# Selecting from crystals of space group Cm by band gap

Among 9 crystals of space group Cm, we want one with a band gap of 1.97 eV, give or take 0.06 eV. The calculations use MS2 in GPAW 26.7.0 and treat one candidate per run. We did not relax the structures with the same method: that step was done with r2SCAN. Each candidate's mean atomic mass is known in advance. The values are:

```
candidate      mean atomic mass (u)
Y3AlN4                         43.7
Al3In2Sb2P3                    64.7
TaNb2C3                        67.1
YScGa4N6                       41.4
Cs2Y2Hg2Se3S3                  98.2
Al8AsP7                        31.7
In2SiGeO7                      40.2
Sc2AlGaO6                      28.3
ScInN2                         46.9
```

To choose the next candidate, the workflow relies on earlier results for crystals of space group Cm: in these, a higher mean atomic mass mostly comes with a smaller band gap.

For the first candidate, Al3In2Sb2P3, the calculation gives 1.36 eV. Since the value is too low, we pick ScInN2, whose mean atomic mass is lower at 46.9 u. The calculation gives 1.80 eV. The linear estimate from the last two results is a mean atomic mass of about 40.0 u. We take In2SiGeO7, the nearest candidate left with 40.2 u, and obtain 2.78 eV. Fitting a straight line to the last two results places the target at a mean atomic mass of about 45.7 u. Y3AlN4, at 43.7 u, is the closest of those left, and its result is 1.93 eV. That settles it after four runs: this crystal is the one we were looking for.